At which biaxial strain in the (001) plane does the density of states near the Fermi level of NbCo6W (P4/mmm) come to 1.118 states/eV per atom, within 0.007 states/eV per atom? The question is addressed by calculations with LDA, carried out in GPAW. Before these calculations, all structures had been relaxed using r2SCAN. Calculations are available only at 0, +1.2, +2.4 and +3.6 %, so the question can be answered only for these settings.

Starting at 0 %, the calculation returns 0.982 states/eV per atom.

Because the opening run at the extreme end of the range already produced a value below the target, the search could move in one direction only. At +2.4 % the result was 1.062 states/eV per atom.

A straight line through the last two runs reaches the target at about +4.1 %. The nearest available setting is +3.6 %, which gives 1.123 states/eV per atom.

With this value inside the tolerance, no further runs are needed.